At which share of Ge replaced by C does the volume per atom of Si3Ge2 (Cm) reach 18.4 Å³, within 0.5 Å³? Calculations with PBEsol in GPAW 26.7.0 are used to find out. Runs can be done only at 0, 25, 50, 75 and 100 %, and at no other settings.

Run one is at 50 % and comes out at 16.3 Å³. This is too low, and the right direction is not yet known. At 100 %, the second run gives 11.7 Å³. By a linear estimate from the last two points, the target sits at about 27 %. The run at 25 %, the closest available, gives 18.7 Å³. That falls within tolerance, which finishes the search in three runs.